## The formation energy of Cs4Au7Sn2 (R-3m) as a function of share of Cs replaced by Rb

I sought the share of Cs replaced by Rb at which the formation energy of Cs4Au7Sn2 (R-3m) comes to -0.309 eV/atom with a tolerance of 0.002 eV/atom, running PBEsol calculations in VASP 6.6.1 at several settings. Calculations are available only at the following settings: 0, 25, 50, 75 and 100 %.

The first run, at 25 %, gives -0.317 eV/atom. The result falls short of the target. To learn which way to proceed, I ran a second calculation at 0 %, with the result -0.328 eV/atom.

Drawing a straight line through the two most recent points, I expect the target at about 43 %. The nearest setting I can use is 50 %, giving -0.308 eV/atom. That is close enough to -0.309 eV/atom, and the search is complete.